Crystals that contain oxygen and the search for a wanted effective hole mass

Which of 10 crystals that contain oxygen has an effective hole mass of 2.49 mₑ, within 0.06 mₑ? We calculate the effective hole mass with WC in SIESTA, one candidate at a time. We take the crystal structures from relaxations carried out beforehand with HSE06. The table below lists the band gap for every candidate, taken from earlier calculations.

| candidate | band gap (eV) |
|---|---|
| ScZrTaO6 (P4_2nm) | 3.193 |
| Zn4SiGeO8 (I-4) | 2.389 |
| Ta2O5 (C2/m) | 3.151 |
| BaZrAl2O6 (R32) | 3.084 |
| GaInAg2O4 (P2/m) | 0.320 |
| BaTiAl2O6 (R32) | 1.724 |
| BaHfAl2O6 (R32) | 3.191 |
| LaYSi2O7 (C2/m) | 4.628 |
| BaTiO3 (Amm2) | 2.325 |
| NaLiTa2O6 (R3) | 3.345 |

The choice of candidates draws on earlier results for crystals that contain oxygen: within this group, a larger effective hole mass mostly accompanies a larger band gap. The search starts with BaHfAl2O6. Its effective hole mass is 1.04 mₑ. The value lies below the target. We therefore choose LaYSi2O7, with a larger band gap of 4.628 eV, and obtain 2.45 mₑ. The crystal therefore satisfies the condition, and the search stops here.